### Finding the biaxial strain in the (001) plane that gives SrHfTiPbO6 (Pmmm) a chosen volume per atom

At which biaxial strain in the (001) plane does the volume per atom of SrHfTiPbO6 (Pmmm) come to 12.18 Å³, within 0.05 Å³? We determine this with PET-OMAD-S+D3(BJ) in UPET 0.3.1. The available settings are -3, -1.5, 0, +1.5 and +3 %, and no others.

A first calculation at 0 % gives 12.62 Å³. So far the result is too high, and stretching a crystal usually gives it more volume. The search therefore continues with -1.5 % and obtains 12.39 Å³. Drawing a straight line through the last two results, we expect the target at about -2.9 %. The nearest setting, -3 %, yields 12.15 Å³. With this value inside the tolerance, no further run is needed.